**A search over films with (10-10) faces for a chosen value of surface energy**

Which of 9 films with (10-10) faces has a surface energy of 0.687 J/m², to within 0.100 J/m²? We calculate the surface energy with PET-MAD-S 1.6 in UPET, one candidate at a time. For each candidate, the table lists the mean nearest-neighbour distance from earlier calculations.

```
candidate          crystal structure    film  mean nearest-neighbour distance (Å)
IrTe2(10-10)               CdI2 type  10.2 Å                                2.609
TaNb2C3(10-10)                 P-3m1   5.5 Å                                2.050
Al2In(10-10)               CdI2 type  10.6 Å                                2.801
Ti3In3Ir2(10-10)               P-62m   6.3 Å                                2.606
ZrNbC2(10-10)                   R-3m   5.6 Å                                2.073
MoN(10-10)                 NiAs type  10.0 Å                                2.128
NbN(10-10)                 NiAs type   7.7 Å                                2.157
Li2Ga4PtRh(10-10)               R-3m   5.0 Å                                2.540
InP(10-10)                  wurtzite  14.6 Å                                2.522
```

Earlier results for films with (10-10) faces show that those with a larger mean nearest-neighbour distance mostly have a lower surface energy. We use this to guide the choice.

Our first candidate, ZrNbC2(10-10), has a surface energy of 3.497 J/m². The value lies above the target. Moving to a larger mean nearest-neighbour distance, we calculate Al2In(10-10), whose mean nearest-neighbour distance is 2.801 Å, and get 0.487 J/m². The value lies below the target. Moving to a smaller mean nearest-neighbour distance, we calculate Ti3In3Ir2(10-10), whose mean nearest-neighbour distance is 2.606 Å, and get 2.071 J/m². Too high, then, and so the next candidate should have a larger mean nearest-neighbour distance. We take IrTe2(10-10) (2.609 Å) and find 0.731 J/m². This value is within the tolerance, so this crystal is the one we wanted.